The question here is at which biaxial strain in the (001) plane the minimum direct gap of MgSeO4 (Cmcm) reaches 3.587 eV, within 0.010 eV, and we answer it with r2SCAN calculations in VASP. The crystal structures used here had been relaxed beforehand with PBE. Only the settings -1.5, 0, +1.5 and +3 % are available for runs, so the search is limited to these.

At -1.5 %, the first calculation yields 3.705 eV.

The first run used the setting at the very end of the range, and its result came out too high. That leaves only the settings on one side of it, so the next run used +1.5 %, which gave 3.591 eV. The result is within the tolerance, which completes the search after two runs.